Identifying a crystal with a given mean nearest-neighbour distance among crystals that contain molybdenum

Which of 14 crystals that contain molybdenum has a mean nearest-neighbour distance of 2.2150 Å (tolerance 0.0300 Å)? Candidates are evaluated sequentially with PBEsol in VASP.

Known values of mean atomic mass for all candidates are as follows.

```
candidate   structure  mean atomic mass (u)
WMo3           P2_1/m                 117.9
Sr2TiMoTe6      P-3m1                 108.5
NaMoSO            R3m                  41.7
NbCr4MoC6       P-6m2                  39.1
TiNbMo2       Heusler                  83.2
TaMoC2          P-3m1                  75.2
Cr2MoO9         P-3m1                  28.7
Nb2WMoSi8        Cmm2                  57.5
Ag2Pt2WMo3       Pmm2                 134.7
AlMoN2           R-3m                  37.7
Ti2Mo2CN3        P3m1                  42.7
VMoSiC           P3m1                  46.7
Ba2CeMoS6      P4/mmm                  70.3
TaCoRuMo         Pmmm                 109.2
```

Candidates are ordered using a trend found earlier for crystals that contain molybdenum, in which a higher mean atomic mass mostly goes with a larger mean nearest-neighbour distance.

1. For TiNbMo2, the first candidate, the calculated mean nearest-neighbour distance is 2.7368 Å.
2. This is above the target, so the next candidate has a lower mean atomic mass: Cr2MoO9, with a mean atomic mass of 28.7 u. It gives 1.8019 Å.
3. A straight line through the last two results places the target at a mean atomic mass of about 52.8 u. The closest remaining candidate is Nb2WMoSi8 (57.5 u), which gives 2.6270 Å.
4. Linear estimate: mean atomic mass of about 43.1 u. Among the remaining candidates, Ti2Mo2CN3 (42.7 u) is nearest and yields 2.1421 Å.
5. From a linear fit to the last two results, the target corresponds to a mean atomic mass near 44.9 u. VMoSiC, at 46.7 u, is calculated next: 2.2243 Å.

The crystal therefore matches the target of 2.2150 Å within tolerance, after five runs.